# Search for the biaxial strain in the (001) plane at which CeO2 (fluorite) reaches a target in-plane stress

The target is an in-plane stress of −1.826 GPa for CeO2 (fluorite), with an accepted deviation of 0.400 GPa. The required biaxial strain in the (001) plane is found from a series of PET-OMat-S+D3(BJ) calculations in UPET 0.3.1. No setting other than -1, -0.5, +0.5 and +1 % can be used in a run.

At −1 %, a value of −3.969 GPa is obtained in the first run. Because more stretching needs more tensile stress and the current value is too low, −0.5 % is chosen for the next run. It yields −1.975 GPa. The search therefore ends, the target of −1.826 GPa having been reached within the tolerance after two runs.